**Minimum direct gap of MgZnCd2S4 (P3m1) as a function of thickness of a film with (11-20) faces**

Task: find the thickness of a film with (11-20) faces at which MgZnCd2S4 (P3m1) has a minimum direct gap of 2.196 eV, within 0.040 eV. The runs use PBEsol in GPAW. Runs are possible only at 4, 6, 8 and 10 Å.

The first run is at 6 Å. It gives 2.340 eV.

The value is above the target. The direction is not yet known. A second run at 8 Å gives 2.212 eV.

The value lies within the tolerance, so we stop.